# Matching a set minimum direct gap within crystals of four elements

The aim is to find, among 12 crystals of four elements, one with a minimum direct gap of 4.1 eV, within 0.1 eV. Candidates are calculated one by one with HSE06 in VASP 6.6.1. Before these calculations, all structures were relaxed with r2SCAN. Known values of mean atomic mass for the candidates:

| candidate | structure | mean atomic mass (u) |
|---|---|---|
| NaTi2BiO6 | C2/m | 42.4 |
| InCd2CuS4 | I-42m | 66.4 |
| Zn3PbTe2Se2 | Pm | 102.1 |
| SrPt2PbO6 | P-6m2 | 78.1 |
| AlGaCdSe4 | I-4 | 75.0 |
| Cd2Ge2N3Cl3 | R3 | 51.8 |
| Sn2Sb2Te3S2 | Cm | 103.1 |
| NaPCO | R3m | 20.5 |
| Ca3HfTiO7 | I4mm | 38.2 |
| Zn3HgSeS3 | R3m | 71.5 |
| ZrTiSi2O8 | Immm | 26.9 |
| Sc2AlInN4 | Cm | 36.0 |

The choice follows a trend seen in earlier results for crystals of four elements: where the mean atomic mass is higher, the minimum direct gap is mostly smaller. Starting with Zn3HgSeS3 gives a minimum direct gap of 2.1 eV. The result falls short of the target. Next is a crystal with a lower mean atomic mass, NaPCO (20.5 u), which gives 4.1 eV. This is the crystal sought, and the search ends.